# Finding the biaxial strain in the (001) plane that gives CrGe (P2_13) a set mean nearest-neighbour distance

The mean nearest-neighbour distance of CrGe (P2_13) depends on the biaxial strain in the (001) plane. We look for the setting that gives 2.3709 Å, within 0.0010 Å. Each run uses PBEsol in VASP 6.6.1. Our data set gives results at -3, -2, -1 and 0 % only.

The search starts at 0 %, with a result of 2.3794 Å.

Here stretching a crystal usually moves its atoms apart. Our result is too high, so -1 % is the sensible next step. It yields 2.3706 Å. This lies within the tolerance of the target, so the search ends.